Screening crystals that contain molybdenum for a chosen value of formation energy

The task is to find which of 15 crystals that contain molybdenum has a formation energy of −0.607 eV/atom, within 0.040 eV/atom. The formation energy is calculated for one candidate at a time, with rev-vdW-DF2 in VASP. The following table gives the volume per atom of every candidate, as found in earlier calculations.

| candidate | structure | volume per atom (Å³) |
|---|---|---|
| WMoSe4 | Pm | 20.575 |
| Mo6As5P | P-62m | 15.924 |
| W3MoS8 | Imm2 | 17.959 |
| TaW2MoTe8 | Pmm2 | 25.662 |
| WMo3Se8 | Imm2 | 20.527 |
| Mo2TeSe2S | P3m1 | 20.839 |
| NbW2MoTe8 | Pmm2 | 25.626 |
| Mo2TeS3 | P-3m1 | 19.583 |
| WMo3O8 | P-6m2 | 11.479 |
| TaWMo2S8 | Imm2 | 18.181 |
| Mo2TeS3 | P3m1 | 19.482 |
| ReW2MoTe8 | Pmm2 | 25.409 |
| Mo2Sn2Te5Se3 | P3m1 | 26.031 |
| MoTeSe | C2/m | 23.043 |
| NbW2MoSe8 | Pmm2 | 20.835 |

Among crystals that contain molybdenum, a larger volume per atom has mostly gone together with a higher formation energy in earlier results. This trend, which we apply only within crystals that contain molybdenum, guides our choice. TaWMo2S8 is calculated first, and its formation energy is −1.054 eV/atom. The result is too low, so we pick Mo2TeSe2S, which has a larger volume per atom of 20.839 Å³. Its calculation gives −0.629 eV/atom. The search is thus finished after two runs, since this crystal is the one we set out to find.